# The band gap of crystals of space group P-4m2 and a search for a target value

Using PW91 in ABINIT, I calculate the band gap of one candidate at a time until one of 8 crystals of space group P-4m2 reaches 2.597 eV, within 0.100 eV. For the structures themselves I relied on a prior relaxation with PBEsol.

As a guide, here is the known mean atomic mass of each candidate.

```
candidate  mean atomic mass (u)
YTaO4                     55.64
ZnPbTe2                  131.94
MgZnTe2                   86.22
ZrHfO4                    55.62
ZnSnTe2                  109.82
ZrHfSe4                   97.60
ScTaO4                    48.32
YGaN2                     46.66
```

Earlier results for crystals of space group P-4m2 show that those with a higher mean atomic mass mostly have a smaller band gap. I use this to guide my choice.

My first calculation is for ZnPbTe2, and it gives 0.224 eV. The value falls short of the target, so I move to ZrHfSe4, whose mean atomic mass of 97.60 u is lower. The calculation gives 0.277 eV. Too low, so the next candidate should have a lower mean atomic mass. I pick ScTaO4, with 48.32 u, which gives 2.632 eV. This candidate is the one I wanted, found after three runs.